Suppose we need the density of Sc2Al2InN5 (R-3m) to be 5.91 g/cm³, within 0.05 g/cm³. We find the share of Al replaced by Ga that achieves this by calculating with SevenNet-l3i5 in SevenNet at one setting after another. Only a fixed set of settings is available for the runs, namely 0, 25, 50, 75 and 100 %.

A first run at 50 % returns 5.65 g/cm³.
The result lies below the target, but from a single run the right direction is unknown. A run at 0 % gives 5.14 g/cm³.
Drawing a straight line through the last two results, we expect the target near 75 %. We take the closest setting we can, 75 %, and get 5.90 g/cm³.
The value is within the tolerance, which completes the search after three runs.